**Finding the biaxial strain in the (11-20) plane that gives ZnSiN2 (R3m) the minimum direct gap I want**

The question is at which biaxial strain in the (11-20) plane the minimum direct gap of ZnSiN2 (R3m) reaches 1.452 eV, within 0.030 eV, and GLLB-SC calculations in GPAW are used to find it. The crystal structures were relaxed beforehand with PBEsol. We can run the calculation at 0, +1.5, +3 and +4.5 % and at no other setting.

At 0 %, the first result is 1.886 eV. The first run used the setting at the very end of the range, and its result was too high, so the search continued with the settings on the only side left, beginning with +1.5 %. It gave 1.680 eV. From a straight line through the last two runs, the target should be met at around +3.2 %. The closest setting is +3 %, and it gives 1.453 eV. That falls within the tolerance, so no further runs are needed.